## Finding the strain along [0001] under uniaxial stress that gives TiSnPb2O6 (R3m) a wanted effective hole mass

We want the effective hole mass of TiSnPb2O6 (R3m) to be 0.922 mₑ, within 0.009 mₑ, and vary the strain along [0001] under uniaxial stress to get there. The calculations use PBE in VASP. The calculations are limited to -1.6, -0.8, 0, +0.8 and +1.6 %, and no other settings are possible.

At +1.6 % the result is 0.992 mₑ. First run: extreme setting, value too high. Only the settings on one side remain, so 0 % comes next. Result: 0.894 mₑ. Drawing a straight line through the last two points puts the target near +0.46 %. We run at +0.8 %, the closest setting, and get 0.941 mₑ. The best that the available settings offer is +0.8 %, with 0.941 mₑ, and that is still outside the tolerance. The target 0.922 mₑ lies between the results for the neighbouring settings 0 % and +0.8 %. A straight line through those two results crosses the target at about +0.48 %.